There are 13 crystals with the rock-salt structure to choose from. We want one with a lattice parameter a of 6.36 Å, give or take 0.08 Å. Each candidate is calculated in turn with PBEsol+D4 in the unnamed code.

We already know the mean atomic mass of all candidates. Here it is.

| candidate | mean atomic mass (u) |
|---|---|
| HfN | 96 |
| ZrC | 52 |
| InTe | 121 |
| FeO | 36 |
| BaS | 85 |
| MnSe | 67 |
| LaTe | 133 |
| MnS | 43 |
| LaS | 85 |
| AgBr | 94 |
| LaP | 85 |
| NiO | 37 |
| MnO | 35 |

Earlier results give a useful hint, at least for crystals with the rock-salt structure. The mean atomic masses and lattice parameters a mostly move together. So a candidate with a higher mean atomic mass likely has a larger lattice parameter a.

The search begins with MnS. The calculation gives 4.87 Å. That is too low. So the next crystal should have a higher mean atomic mass. We pick HfN, with 96 u. It gives 4.49 Å. The result for HfN moved away from the target, against the rule of thumb. So the mean atomic mass is not all that counts. The search goes on. To bring the value up, we need a higher mean atomic mass. LaTe has 133 u and gives 6.35 Å. This crystal is the one that was sought, and the search stops.